We search 12 crystals of three elements for one with a refractive index of 1.709. A deviation of up to 0.040 is accepted. Each candidate is calculated in turn with EV93 in VASP 6.6.1. The crystal structures had been relaxed beforehand with a different method, r2SCAN.

We already have the band gap of each candidate from earlier calculations. The values are as follows.

```
candidate,structure,band gap (eV)
In2TeS4,I4/m,1.9
WSe3O12,R-3,1.3
AlAgSe2,P3m1,1.4
ZnSnO3,R3c,1.7
LiLaO2,P6_3/mmc,3.8
LiGaS2,I-42d,3.7
AlAgS2,P3m1,2.2
Ca4Cl5F3,Pm,5.4
W3SeO12,R-3,2.1
LiInS2,I-42d,2.9
Ca3Ta2O8,R-3m,4.9
Tl2TeS4,I4/m,1.2
```

Earlier results for crystals of three elements help here. In them, band gap and refractive index mostly move in opposite directions. The choice of candidate follows from this. First, AlAgSe2 is calculated. Its refractive index is 2.927. The result is too high. The search moves to a larger band gap. The next candidate is Ca4Cl5F3, at 5.4 eV. It yields 1.683. The result lies within the tolerance. So this is the crystal sought.